We look among 10 point defects in crystals that contain gallium for one with a change in volume per atom of 2.483 %, to within 0.100 %. Each candidate is calculated separately with GFN1-xTB in tblite. Earlier calculations give the following values of distance to the site's neighbours for the candidates:

| candidate | crystal structure | defect | mean distance to neighbours (Å) |
|---|---|---|---|
| Al2GaAsP2 | I-4m2 | 25% Pb | 2.784 |
| Al4GaP5 | R3m | In-doped, cell of 30 atoms | 2.630 |
| Ga5InAs6 | P3m1 | Zn-doped, cell of 48 atoms | 2.506 |
| Al5GaAs2P4 | Cm | 25% C | 2.119 |
| Ga2InP3 | Cm | As-doped, −3.6% biaxial strain in the (11-20) plane, cell of 24 atoms | 2.484 |
| Ga5InAs3P3 | Pm | S-doped, cell of 24 atoms | 2.542 |
| Ga5As2P3 | R3m | Pb-doped, cell of 30 atoms | 2.773 |
| Al3Ga3As4P2 | P3m1 | Mg-doped, cell of 36 atoms | 2.522 |
| AlGa2As2P | P3m1 | 12.5% Si | 2.376 |
| Al2Ga2InAs5 | R3m | Zn-doped, cell of 30 atoms | 2.550 |

We rely on a trend seen earlier for point defects in crystals that contain gallium: where the distance to the site's neighbours is larger, the change in volume per atom is mostly larger as well. This helps decide which candidate comes next.

First up is Zn-doped Al2Ga2InAs5, with a calculated change in volume per atom of 0.147 %. Since the value is too low, the next choice is In-doped Al4GaP5, whose distance to the site's neighbours of 2.630 Å is larger. It yields 1.365 %. According to a straight line through the two most recent results, the target corresponds to a distance to the site's neighbours of about 2.703 Å. The candidate closest to this value is Pb-doped Ga5As2P3, with 2.773 Å, and it produces 2.538 %. This is close enough to the target, and the search among the candidates ends here after three runs.